One at a time, 8 gallium vacancies are calculated with r2SCAN+rVV10 in the unnamed code until one shows a defect formation energy of 2.4 eV, within 0.2 eV.

The outward shift of the neighbours of each candidate is known from earlier calculations and is listed below.

```
candidate     crystal structure                                      defect  mean outward shift of neighbours (Å)
Lu3GaO6                     R-3  Ga vacancy (site 2 of 2), cell of 39 atoms                                 0.156
Al3Ga5N8                   P3m1  Ga vacancy (site 5 of 5), cell of 47 atoms                                 0.179
Sc3Ga2InN6                   Cm  Ga vacancy (site 2 of 2), cell of 23 atoms                                 0.143
Mn2Ga2S5                  P-3m1                Ga vacancy, cell of 35 atoms                                -0.120
GaIn3Se4                   P3m1                Ga vacancy, cell of 31 atoms                                -0.516
Ga8Se5S3                   P3m1  Ga vacancy (site 1 of 8), cell of 47 atoms                                 0.010
Al4Ga4Sb5As3                 Cm  Ga vacancy (site 2 of 4), cell of 31 atoms                                -0.219
GaInS3                      R3c                Ga vacancy, cell of 39 atoms                                 0.074
```

For gallium vacancies, earlier results indicate that the defect formation energy is mostly higher where the outward shift of the neighbours is larger. The search uses this as a guide. For the Ga vacancy in Al3Ga5N8, the first candidate, the result is 7.6 eV. That is too high, so a crystal with a smaller outward shift of the neighbours comes next: the Ga vacancy in Al4Ga4Sb5As3, whose outward shift of the neighbours is -0.219 Å. It gives 2.7 eV. Since the result is too high, the next candidate has a smaller outward shift of the neighbours. This is the Ga vacancy in GaIn3Se4, at -0.516 Å, and it gives 2.4 eV. Since this is within the tolerance of the target value, this crystal is the one that was looked for, found after three runs.